# Selecting among films that contain arsenic by their ionisation energy

Among 11 films that contain arsenic, we look for one with an ionisation energy of 5.110 eV, within 0.050 eV, calculating the ionisation energy with PBEsol in CP2K for one candidate at a time. The geometries used throughout were relaxed beforehand with r2SCAN, a different method from the one used for the properties. The following table collects the band gap for each candidate, as obtained in earlier calculations.

```
candidate           crystal structure    film  band gap (eV)
Al2SbAs(11-20)                   P3m1  10.4 Å          1.070
Ga2AsN(100)                    Pmn2_1   5.4 Å          0.924
GaInAs2(11-20)                   P3m1   6.2 Å          0.888
AlGa4Sb2As3(11-20)                R3m   6.2 Å          0.157
Al5As3P2(11-20)                   R3m   4.0 Å          2.093
PdAs2O6(11-20)                  P-31m   4.9 Å          1.494
Ga3As2P(100)                    I-4m2   6.0 Å          0.197
Ga2BSbAs2(11-20)                 P3m1   3.9 Å          1.270
BaCdAsF(100)                   P4/nmm   4.4 Å          0.808
Ga5As3P2(100)                    Imm2   7.9 Å          1.052
Al4GaSb2As3(11-20)                R3m   4.2 Å          1.637
```

For films that contain arsenic, earlier results indicate that the ionisation energy is mostly higher where the band gap is larger. We rely on this when choosing candidates.

The search starts with Al4GaSb2As3(11-20), which gives 5.376 eV. The result exceeds the target, which points to a smaller band gap. We therefore take PdAs2O6(11-20) (1.494 eV) and obtain 7.305 eV. Against expectation, the value for PdAs2O6(11-20) moved away from the target, so the band gap is only part of the picture. We continue nonetheless. To bring the result down, we pick a crystal with a smaller band gap, namely AlGa4Sb2As3(11-20) (0.157 eV), and obtain 4.832 eV. The last two results, joined by a straight line, suggest a band gap of about 0.307 eV. Among the remaining crystals, Ga3As2P(100) with 0.197 eV is closest. Its result is 5.156 eV. This is close enough to 5.110 eV to satisfy the tolerance, and we take this crystal as the result.